## Which pressure gives the volume per atom we want for Lu3YNi4Sb4 (P-43m)

Goal: find the pressure that brings the volume per atom of Lu3YNi4Sb4 (P-43m) to 19.064 Å³, give or take 0.080 Å³. Method: r2SCAN, code: the unnamed code. The setup allows runs at 0, 3, 6, 9 and 12 GPa and at nothing in between.

The first run, at 0 GPa, gives 20.360 Å³. Our last value was too high, and since pressure lowers the volume per atom, we know where to look next. The run at 3 GPa gives 19.814 Å³. Fitting a straight line to the last two runs gives an estimate of about 7.1 GPa. We take 6 GPa, as close as we can get, and obtain 19.335 Å³. A straight line through the last two runs reaches the target at about 7.7 GPa. The nearest setting we can use is 9 GPa, and it gives 18.912 Å³. We stop here with no setting that works. The results for 6 GPa and 9 GPa lie on either side of 19.064 Å³, and these two settings are next to each other, so there is nothing in between to try. Neither is within the tolerance. The closest is 9 GPa, giving 18.912 Å³, and a straight line between the two results crosses the target at about 7.9 GPa.